Which of 12 crystals of the CsCl type has a density of 15.70 g/cm³, within 0.40 g/cm³? We calculate the density with PBE in the unnamed code, one candidate at a time.

For each candidate, the table gives the known mean atomic mass.

| candidate | mean atomic mass (u) |
|---|---|
| PbS | 120 |
| MoPb | 152 |
| CuAu | 130 |
| FeGe | 64 |
| CdTe | 120 |
| AuRu | 149 |
| GaMo | 83 |
| TiAs | 61 |
| BiC | 110 |
| BaY | 113 |
| InRh | 109 |
| AlP | 29 |

Earlier results for crystals of the CsCl type show that those with a higher mean atomic mass mostly have a higher density. We use this to guide the choice.

The first candidate is TiAs. It gives 6.25 g/cm³. The result falls short, so we pick AuRu, whose mean atomic mass is higher at 149 u. We obtain 15.61 g/cm³. This crystal meets the requirement, and we end the search.